A crystal with a chosen Young's modulus among crystals that contain barium

Among 13 crystals that contain barium, we search for a Young's modulus of 118 GPa, with a tolerance of 7 GPa. The Young's modulus is calculated for one candidate after another, with SevenNet-l3i5 in SevenNet.

The following table gives the formation energy of every candidate, taken from earlier calculations.

```
candidate    structure  formation energy (eV/atom)
BaSrTi2S6       P4/mmm                      -1.583
Ba4Zr3HfO12      Im-3m                      -3.269
Ba3Zr2HfO9        Cmmm                      -3.282
BaSr2O3          P-3m1                      -2.633
Ba2TiPbO6        Fm-3m                      -2.390
BaAl2Ga2          C2/m                      -0.379
BaZr2PbO6       P4/mmm                      -2.800
Ba3Zr2SnO9       P-3m1                      -2.901
BaMgSeO             Pm                      -1.988
BaMg4Si3        P4/mmm                      -0.260
BaSrTiSnO6        Pmm2                      -2.653
BaSrHf2O6       Pmc2_1                      -3.377
BaHf2PbO6       P4/mmm                      -2.959
```

I used a trend from earlier results for crystals that contain barium. In these, a higher formation energy mostly comes with a lower Young's modulus.

We start with BaMgSeO. The result is 28 GPa. Since the result is too low, we look for a lower formation energy. Ba4Zr3HfO12 has -3.269 eV/atom. Its result is 227 GPa. A linear estimate from the last two results gives a formation energy of about -2.567 eV/atom. BaSr2O3 is the closest of the remaining candidates, with -2.633 eV/atom. It gives 116 GPa. This is within the tolerance. So this crystal is the one, found after three runs.